The question is which of 11 crystals of two elements has a minimum direct gap of 2.097 eV, within 0.080 eV. The minimum direct gap is calculated for one candidate at a time with LDA in VASP. Earlier calculations provide the volume per atom for all candidates. The table gives them.

| candidate | structure | volume per atom (Å³) |
|---|---|---|
| PbSe | zinc blende | 38.059 |
| GaP | zinc blende | 19.626 |
| ThO2 | I4_1/amd | 19.176 |
| GeC | R-3m | 12.008 |
| Si11Ge | R3 | 19.963 |
| SrH2 | rutile | 18.614 |
| MoS2 | R3m | 16.945 |
| Li3N | P6_3/mmc | 7.973 |
| CO2 | Fd-3m | 10.300 |
| GaO | Immm | 13.045 |
| SiGe | Pmm2 | 20.896 |

Earlier results for crystals of two elements show a trend. Those with a larger volume per atom mostly have a smaller minimum direct gap. This guides the choice of candidate.

First, PbSe is calculated. It gives 0.929 eV.

A result that is too low calls for a smaller volume per atom. The candidate SiGe has 20.896 Å³. It yields 0.496 eV.

The result for SiGe moved away from the target. This runs against the rule of thumb. So the volume per atom is not all that counts. The search goes on. A result that is too low calls for a smaller volume per atom. The candidate Li3N has 7.973 Å³. It yields 2.099 eV.

This crystal is the one that was looked for.